Search over pressure for a target volume per atom of WMoS4 (P-6m2)

Task: find the pressure at which WMoS4 (P-6m2) has a volume per atom of 16.73 Å³ (tolerance 0.07 Å³). Calculations are run with PBE+D3(BJ) in VASP. The available settings are limited to 0, 2, 4 and 6 GPa.

At 0 GPa, 17.34 Å³ is obtained. Because pressure lowers the volume per atom, and the value obtained so far is too high, the search was moved to 4 GPa. This run gave 16.35 Å³. The linear estimate is about 2.5 GPa. Nearest setting: 2 GPa. Result: 16.77 Å³. This is within the tolerance, and the search ends.